At which biaxial strain in the (0001) plane does the band gap of ScAl2GaO6 (R3) reach 3.8 eV, within 0.1 eV? This is answered by calculations with LDA in GPAW 26.7.0. The crystal structures were relaxed beforehand with PBE. Runs can be carried out at 0, +1.5, +3 and +4.5 %, and at no other setting.

The first run, at +4.5 %, gives 3.1 eV.

Since the first run sat at the end of the available range and fell short of the target, the remaining candidates all lie on one side. +3 % is taken next and yields 3.4 eV.

A straight line through the last two runs reaches the target at about +1.0 %. The nearest available setting is +1.5 %, which gives 3.8 eV.

The result lies within the tolerance of the target value, and the search stops after three runs.